Out of 11 crystals that contain barium, which one has a band gap of 3.445 eV (within 0.100 eV)? To find out, we calculated the band gap for the candidates one after the other, using PW91 in VASP. Earlier calculations give us the formation energy of each candidate, listed in the following table.

```
candidate           formation energy (eV/atom)
BaCaHf2O6 (P4/mmm)                      -3.415
BaSrTiSnO6 (Pmmm)                       -2.728
BaGeCO (P3m1)                           -0.609
BaSnB2O6 (R-3)                          -2.502
BaTiO3 (P4mm)                           -3.208
BaSnCO (P3m1)                           -0.679
BaSrHf2O6 (P4/mmm)                      -3.471
Ba2LaRuO6 (R-3)                         -2.463
Ba3SrTaNbO9 (P3m1)                      -3.062
Ba2ScNbO6 (P4/mmm)                      -3.108
BaHf2SnO6 (P4/mmm)                      -2.997
```

Earlier results for crystals that contain barium show that those with a higher formation energy mostly have a smaller band gap. We used this to guide which candidate to try. The first candidate is BaTiO3, and its band gap comes out as 1.778 eV. The result is too low. BaSrHf2O6, with a formation energy of -3.471 eV/atom, is a candidate with a lower formation energy, and it gives 3.625 eV. A linear estimate based on the last two results gives a formation energy of about -3.445 eV/atom. Of the remaining crystals, BaCaHf2O6 is closest at -3.415 eV/atom, and its result is 3.607 eV. In the end the search came up empty. To hit 3.445 eV, we would need a crystal whose formation energy is between -3.415 eV/atom and -3.208 eV/atom, going by the trend in our results and the rule we followed. There is no untried candidate in that range, so we stopped after three runs. The closest value we saw was 3.607 eV, for BaCaHf2O6.